### Biaxial strain in the (0001) plane as a control parameter for the band gap of AlGaO3 (R3c)

For AlGaO3 (R3c), the biaxial strain in the (0001) plane is sought at which the band gap comes to 3.457 eV, with a tolerance of 0.020 eV. The runs are PBE calculations performed in CP2K 2026.2. The set of settings at which runs are possible is limited to -1.6, -0.8, 0, +0.8 and +1.6 %.

The first run, at 0 %, gives 3.575 eV.

The value exceeds the target. Since one run does not indicate the direction of change, a second calculation is made at +1.6 %. It gives 3.315 eV.

A straight line through the last two runs reaches the target at about +0.73 %. The nearest available setting, +0.8 %, gives 3.449 eV.

This value meets the target of 3.457 eV within the tolerance, and no further run is needed.